Among 9 crystals that contain lead, we look for one with an elastic constant C11 of 47.62 GPa, within 3.00 GPa. The elastic constant C11 is calculated with PBEsol in VASP 6.6.1 for one candidate after another. For each candidate, the table lists the formation energy from earlier calculations.

| candidate | structure | formation energy (eV/atom) |
|---|---|---|
| YPbPS | P4/mmm | −1.0673 |
| Pb3Te2Se | P-3m1 | −0.4227 |
| Si2Pb | P3m1 | 0.3642 |
| SnPbTe2 | R-3m | −0.3301 |
| MgPb2SeS2 | P-3m1 | −0.7888 |
| CaPb2Sb2 | P-3m1 | −0.2781 |
| YPd2Pb | Heusler | −0.7102 |
| Pb3Se2S | P-3m1 | −0.5422 |
| Li2CdPb | Heusler | −0.2914 |

We let earlier results for crystals that contain lead guide the choice. In those, a higher formation energy mostly came with a lower elastic constant C11.

Starting with MgPb2SeS2, we obtain 94.29 GPa.

Too high, then, and so the next candidate should have a higher formation energy. We take CaPb2Sb2 (−0.2781 eV/atom) and find 47.25 GPa.

This crystal meets the requirement, which completes the search.